# Searching films with (110) faces for a target ionisation energy

We search 9 films with (110) faces for one with an ionisation energy of 6.586 eV, within 0.200 eV, and calculate each candidate in turn with vdW-DF-cx in SIESTA. All structures come from a prior relaxation with PBEsol. The table below lists the band gap of each candidate from earlier calculations.

| candidate | crystal structure | film | band gap (eV) |
|---|---|---|---|
| Y2Sc3N5(110) | I4/mmm | 4.7 Å | 0.398 |
| Cs2SnCl6(110) | Fm-3m | 3.7 Å | 3.101 |
| HfSiO4(110) | F-43m | 8.7 Å | 0.825 |
| SiGeO4(110) | C222_1 | 10.0 Å | 3.801 |
| BPC2(110) | P222_1 | 5.7 Å | 0.211 |
| SnPb4Se5(110) | I4/mmm | 12.1 Å | 0.786 |
| BaLi4P2(110) | I4_1/amd | 6.6 Å | 1.174 |
| ZrHfO4(110) | I4_1/a | 3.6 Å | 3.644 |
| Ge2N2O(110) | Cmc2_1 | 19.7 Å | 2.057 |

Earlier results for films with (110) faces suggest a rule of thumb. If the band gap is larger, the ionisation energy is mostly higher as well, and this steers the search.

We begin with Cs2SnCl6(110) and obtain an ionisation energy of 6.871 eV. Since the value is too high, we try Ge2N2O(110), which has a smaller band gap (2.057 eV). It gives 6.561 eV. So this crystal is the one we look for, found after two runs.